### Searching crystals of four elements for a given bulk modulus

Among 10 crystals of four elements, we look for one with a bulk modulus of 187.55 GPa ± 5.00 GPa. Candidates are calculated one by one with PBEsol in VASP 6.6.1.

Known mean nearest-neighbour distances of the candidates, from earlier calculations:

| candidate | structure | mean nearest-neighbour distance (Å) |
|---|---|---|
| Cd4HgSe4S | R3m | 2.6063 |
| Y4Hf3TiO14 | R-3m | 2.0710 |
| LaSc2S4Br | P4/mmm | 2.5587 |
| KLaHf2O6 | P4/mmm | 2.1971 |
| Cs2AgBiCl6 | Fm-3m | 2.8732 |
| Al2GaSbP2 | Imm2 | 2.4295 |
| TiCr2WC2 | P4mm | 1.9804 |
| YScInN3 | P3m1 | 2.3065 |
| B3SbAsP | P3m1 | 2.0431 |
| Sc2TiSiO7 | Cm | 1.7781 |

In earlier results for crystals of four elements, mean nearest-neighbour distances and bulk moduli mostly move in opposite directions. A larger mean nearest-neighbour distance thus suggests a lower bulk modulus.

For Cd4HgSe4S, the first candidate, the bulk modulus is 53.49 GPa. Since the value is too low, the next candidate has a smaller mean nearest-neighbour distance: Y4Hf3TiO14, with 2.0710 Å. Result: 186.43 GPa. This is the crystal sought, and the search stops here after two runs.